Calculations with PBE in GPAW are used to identify, among 11 point defects in crystals that contain silicon, a crystal with a maximum gap near the Fermi level of 2.2 eV, within 0.2 eV. Candidates are taken one at a time. The candidates and their changes in volume per atom, taken from earlier calculations, are as follows.

```
candidate  crystal structure                                                                defect  change in volume (%)
MgSiO3                  Imm2                                                                25% Al                 2.692
BaAlSiH                 P3m1  Sn-doped, +0.5% biaxial strain in the (0001) plane, cell of 36 atoms                 0.815
HfSiO4                 F-43m                                            In-doped, cell of 24 atoms                 8.151
Si3Ge                  P-3m1                                            Ga-doped, cell of 32 atoms                 0.116
HfSi2N4                   Cc                                             O-doped, cell of 28 atoms                 0.565
SnSiO4              I4_1/amd                                                                25% Ta                 1.618
SiGeSn2O8                 Pm                                                                25% Al                -3.168
Si11Sn                    Cm                                            As-doped, cell of 36 atoms                 0.030
Si4SnC5                I-4m2                                            Bi-doped, cell of 50 atoms                 0.583
TiPtSi          half-Heusler                                                              12.5% Mn                -0.150
SiPbC2                   R3m    In-doped, −1% biaxial strain in the (0001) plane, cell of 28 atoms                 0.083
```

In selecting candidates, use was made of the observation that point defects in crystals that contain silicon with a larger change in volume per atom mostly have a larger maximum gap near the Fermi level, according to earlier results. The first candidate is In-doped SiPbC2, with a calculated maximum gap near the Fermi level of 0.6 eV. This result is too low, so a crystal with a larger change in volume per atom is taken next: MgSiO3 with 25% Al, with 2.692 %. It gives 4.4 eV. From the last two results, a linear estimate gives a change in volume per atom of roughly 1.182 %. The nearest remaining candidate, Sn-doped BaAlSiH, has 0.815 % and gives 0.6 eV. A linear estimate from the last two results places the target near a change in volume per atom of 1.605 %. The closest remaining candidate is SnSiO4 with 25% Ta (1.618 %), which gives 2.1 eV. Its value lies within the tolerance, and it is thus the crystal sought.